**Selecting from crystals that contain copper by maximum zone-centre phonon frequency without LO shift**

Which of 11 crystals that contain copper has a maximum zone-centre phonon frequency without LO shift of 356.0 cm⁻¹, within 6.0 cm⁻¹? To find out, we calculate the maximum zone-centre phonon frequency without LO shift of one candidate after another with r2SCAN in the unnamed code.

The table below gives the mean nearest-neighbour distance of the candidates, as obtained in earlier calculations.

```
candidate,structure,mean nearest-neighbour distance (Å)
CuPtIrRu,P4mm,2.6353
NiCuSn,P3m1,2.5227
In5CuSe8,F-43m,2.5961
InCuO2,P6_3/mmc,1.9173
Cu2HgSnTe4,I-42m,2.6435
Ti2CuRu,P4/mmm,2.6488
NiCu2Hg,P4/mmm,2.6407
Cu2HgSnS4,I-42m,2.3573
CuPd2Sn,P4/mmm,2.7170
Zn2GaCuS4,I-42m,2.3023
Cu2HgSnSe4,I-42m,2.4727
```

In earlier results for crystals that contain copper, crystals with a larger mean nearest-neighbour distance were mostly found to have a lower maximum zone-centre phonon frequency without LO shift. This is taken into account when selecting the next candidate.

We start with Cu2HgSnSe4, which gives 228.7 cm⁻¹. This is too low, so a crystal with a smaller mean nearest-neighbour distance is next: Zn2GaCuS4, whose mean nearest-neighbour distance is 2.3023 Å. It gives 354.1 cm⁻¹. Since this is within the tolerance of the target, no further crystals need to be examined.